# Finding the number of layers that gives PbI2 (Cmce) a chosen band gap

In this search, the setting that changes is the number of layers, and the goal is a band gap of 2.48 eV for PbI2 (Cmce), within 0.02 eV. All runs use LDA in GPAW 26.7.0. Before these calculations, each structure was relaxed with another method, rev-vdW-DF2. It helps to keep in mind that the calculations cover just 1, 2, 3 and 4 layers, and nothing beyond these settings.

The first run, at 3 layers, gives 2.21 eV. That is too low, and a single run does not show which way to move, so a second run is made at 2 layers. It gives 2.29 eV. Continuing in the same direction, to 1 layer, gives 2.49 eV, since the previous step had not gone far enough. This is close enough to the target of 2.48 eV, so the search stops after three runs.